## Finding the biaxial strain in the (0001) plane that gives Ti2AlW2C3 (P3m1) the density I want

The question is at which biaxial strain in the (0001) plane the density of Ti2AlW2C3 (P3m1) reaches 9.031 g/cm³, within 0.009 g/cm³, and PBE calculations in VASP are used to find it. The choice is restricted to 0, +0.5, +1 and +1.5 %, since those are the only settings at which runs can be made.

Starting at 0 %, the calculation yields 9.090 g/cm³.

The value so far is too high, and since stretching a crystal usually lowers its density, the next setting to try is +1 %, which gives 8.971 g/cm³.

Drawing a straight line through the two most recent points puts the target near +0.50 %, so the next run is at +0.5 %, the closest setting available, and it yields 9.030 g/cm³.

The result is within the tolerance, which ends the search after three runs.